Calculations with HSEsol in VASP 6.6.1 were used to determine the thickness of a film with (0001) faces at which the band gap of Na3Bi (P6_3/mmc) reaches 0.41 eV, within 0.01 eV. Prior to these calculations, all structures were relaxed with r2SCAN. No settings other than 4.8, 9.6, 14.4 and 19.2 Å were considered in the calculations.

The value obtained in the first run, at 14.4 Å, is 0.45 eV. The result lies above the target. To find the direction, a second run is performed at 4.8 Å, which yields 0.62 eV.

The last step went the wrong way, so 19.2 Å, on the other side, is taken next. It gives 0.41 eV. The target 0.41 eV is thereby reached within the tolerance, and no further runs were made.

The following table lists every run described above, in the order of execution.

| thickness (Å) | band gap (eV) |
|---|---|
| 14.4 | 0.45 |
| 4.8 | 0.62 |
| 19.2 | 0.41 |